Starting from 8 films that contain magnesium, candidates were calculated one by one with revPBE+D3(BJ) in CP2K to find one with an ionisation energy of 6.28 eV, within 0.06 eV. The crystal structures had been relaxed with PBEsol before these calculations.

The table below lists the band gap of the candidates, taken from earlier calculations.

| candidate | crystal structure | film | band gap (eV) |
|---|---|---|---|
| Mg3H2Cl4(100) | I4/mmm | 7.3 Å | 4.50 |
| MgZnO2(010) | Pmc2_1 | 5.6 Å | 2.15 |
| MgZnCd2S4(11-20) | P3m1 | 6.0 Å | 2.52 |
| MgO(11-20) | wurtzite | 5.0 Å | 2.73 |
| MgSiO3(100) | C2/m | 20.7 Å | 3.24 |
| CaMgSi(010) | Pnma | 8.8 Å | 0.35 |
| MgHg2SeS2(100) | I-4m2 | 8.4 Å | 1.15 |
| MgSnO3(0001) | R-3 | 18.8 Å | 2.94 |

Among films that contain magnesium, a larger band gap mostly went with a higher ionisation energy in earlier results, and the search made use of this.

The first calculation, for MgZnO2(010), gave an ionisation energy of 5.30 eV. Since the value was too low, MgSiO3(100) was calculated next, as its band gap of 3.24 eV was larger. The result was 6.42 eV. From the last two results, a straight line pointed to a band gap of about 3.10 eV. The remaining crystal closest to this was MgSnO3(0001), with 2.94 eV. Its result was 6.29 eV. The search ended here, since this crystal was the one being looked for.